### Screening crystals of space group Immm by mean nearest-neighbour distance

Which of 10 crystals of space group Immm has a mean nearest-neighbour distance of 2.78 Å, within 0.03 Å? We calculate the mean nearest-neighbour distance for one candidate at a time, with PET-OMAD-S in UPET 0.3.1.

The mean atomic mass of every candidate is already known. The table lists it.

```
candidate   mean atomic mass (u)
Sn3PbO8                     57.6
Sc2GaN3                     33.6
Ca2AgPd2                    80.2
La3Ti2N3O4                  51.5
VW2Si6                      65.2
VNi2                        56.1
Ge3PbO8                     46.1
Si3PbO8                     35.0
YIn2N3                      60.1
WSi3O8                      33.0
```

For crystals of space group Immm, earlier results link the two properties: when the mean atomic mass is higher, the mean nearest-neighbour distance is mostly larger. We choose candidates with this in mind.

WSi3O8 goes first. It gives 1.80 Å.

Below the target. Next comes Ca2AgPd2, with a higher mean atomic mass of 80.2 u. It gives 2.77 Å.

This is within the tolerance of the target, and the search stops after two runs.